The question is which strain along [110] under uniaxial stress gives CsSnIBr2 (P4/mmm) a uniaxial stress of −0.259 GPa, with a tolerance of 0.050 GPa. Runs with PET-MAD-S 1.6 in UPET 0.3.1 settle it. The calculations cover only the settings -2, -1, +1 and +2 %.

We start the search at −2 %, which gives −0.502 GPa.

The value so far is too low. Since more stretching needs more tensile stress, the next run moves to −1 %, which gives −0.252 GPa.

Here the result reaches the target of −0.259 GPa within the tolerance, and the search ends.